### Search over biaxial strain in the (001) plane for the in-plane stress of Si3Ge3Sn2 (Pm)

For Si3Ge3Sn2 (Pm), the biaxial strain in the (001) plane giving an in-plane stress of -1.720 GPa, within 0.300 GPa, was sought. The runs used PET-OMAD-S in UPET. Runs were available for -2.4, -1.2, +1.2 and +2.4 %, and only for these.

The first run, at +1.2 %, gave 1.487 GPa.

-1.2 % was run next and gave -1.537 GPa. It lay on the side indicated by physics, since more stretching needs more tensile stress and the value so far had been too high. Since this met the target within the tolerance, the search was complete after two runs.